### Adjusting the biaxial strain in the (11-20) plane to reach a set in-plane stress in Fe7Ge4 (P-6m2)

At which biaxial strain in the (11-20) plane does the in-plane stress of Fe7Ge4 (P-6m2) come to 2.2 GPa, within 0.2 GPa? This was determined from PBE calculations performed in the unnamed plane-wave code. Runs are available at -1, -0.5, +0.5 and +1 % and at no other settings.

At -1 %, the initial run gave a value of -2.6 GPa. The next setting, -0.5 %, was selected on physical grounds: the value so far was too low, and more stretching needs more tensile stress. This run gave -1.3 GPa. From a linear estimate through the last two runs, the target should be reached at roughly +0.85 %. At +1 %, the closest accessible setting, the value was 2.3 GPa. With this value inside the tolerance, the search was concluded.